Question: which biaxial strain in the (001) plane gives ZnCd2S3 (I-4m2) a volume per atom of 24.513 Å³, to within 0.050 Å³? Runs with UPET at the PET-OMat-S level settle it. No setting other than -3, -1.5, 0, +1.5 and +3 % can be run.

A first calculation at 0 % yields 24.036 Å³. +3 % is run next, because the value is too low and stretching a crystal usually gives it more volume. It gives 24.486 Å³. The target, 24.513 Å³, is met within tolerance, and the search ends.